Screening crystals that contain gallium by minimum direct gap

Goal: a minimum direct gap of 0.59 eV, to within 0.09 eV. The candidates are 14 crystals that contain gallium. TM calculations in VASP are run for one at a time. The mean atomic mass of each candidate is already known:

<table>
<tr><th>candidate</th><th>structure</th><th>mean atomic mass (u)</th></tr>
<tr><td>ScGa5N6</td><td>P3m1</td><td>40</td></tr>
<tr><td>VGaO4</td><td>Cmcm</td><td>31</td></tr>
<tr><td>Al2GaAs2P</td><td>Imm2</td><td>51</td></tr>
<tr><td>Ga3CuAs2Se2</td><td>P-4m2</td><td>73</td></tr>
<tr><td>MgTiGaIr</td><td>F-43m</td><td>84</td></tr>
<tr><td>Al2GaSb2P</td><td>Imm2</td><td>66</td></tr>
<tr><td>GaN</td><td>wurtzite</td><td>42</td></tr>
<tr><td>GaAgTe2</td><td>I-42d</td><td>108</td></tr>
<tr><td>Sr3Ga2O6</td><td>I4/mmm</td><td>45</td></tr>
<tr><td>Ga2AsP</td><td>R3m</td><td>61</td></tr>
<tr><td>GaSiCN</td><td>P3m1</td><td>31</td></tr>
<tr><td>Mg2GaAgTe4</td><td>I-42m</td><td>92</td></tr>
<tr><td>SrTiGaIr</td><td>F-43m</td><td>99</td></tr>
<tr><td>AlGa2N3</td><td>Imm2</td><td>35</td></tr>
</table>

Among crystals that contain gallium, a higher mean atomic mass mostly goes with a smaller minimum direct gap. Earlier results show this. We use it to pick the next candidate. The search begins with Ga2AsP. It gives 1.32 eV. Too high. We move to a higher mean atomic mass and pick MgTiGaIr (84 u). The result is 1.22 eV. Above target, so the search turns to a higher mean atomic mass. SrTiGaIr has 99 u and gives 0.92 eV. That is too high. So a crystal with a higher mean atomic mass comes next: GaAgTe2, whose mean atomic mass is 108 u. It gives 0.65 eV. It meets the tolerance. This crystal is the answer, found after four runs.